# Finding the biaxial strain in the (0001) plane that gives CoRh (R-3m) the wanted strain normal to the plane

To find out at which biaxial strain in the (0001) plane the strain normal to the plane of CoRh (R-3m) equals 0.9 % within 0.2 %, a series of PBE runs was made in VASP. The available runs cover -3, -1.5, +1.5 and +3 %, and nothing in between or beyond.

The first run, at -3 %, gives 1.6 %. So far the result is too high. We know that a crystal that is stretched in a plane usually gets thinner across it, so the search moves to -1.5 %. That run gives 0.8 %.

This is close enough to the target of 0.9 %, and the search ends after two runs. For exactly 0.9 %, interpolation between the runs suggests about -1.69 %.